Here the question is at which biaxial strain in the (001) plane the effective electron mass of Si2GeN4 (P2_1/m) comes to 0.951 mₑ (within 0.009 mₑ). Calculations with GFN1-xTB in tblite provide the answer. Runs are available at -1.6, -0.8, 0, +0.8 and +1.6 % and at no other settings.

A first run at −1.6 % returns 0.920 mₑ. Because the first run was already at a limit of the range and came out too low, the remaining choices all fall on one side. −0.8 % was next in line and produced 0.946 mₑ. That result lies within the tolerance, and no further runs were needed. The search took two runs in total.